### Al3Cu2 (P-3m1): setting the volume per atom by means of the strain along [1-100] under uniaxial stress

Which strain along [1-100] under uniaxial stress brings the volume per atom of Al3Cu2 (P-3m1) to 14.67 Å³, within 0.01 Å³, was established by successive r2SCAN calculations with VASP 6.6.1. Only the settings 0, +0.8, +1.6 and +2.4 % can be examined, as the runs are restricted to these values.

At +1.6 %, the initial run yields 14.62 Å³. It is known that stretching a crystal usually gives it more volume. As the result so far was too low, the search continued with +2.4 %, yielding 14.67 Å³. This is close enough to the target of 14.67 Å³, and the search ended after two runs.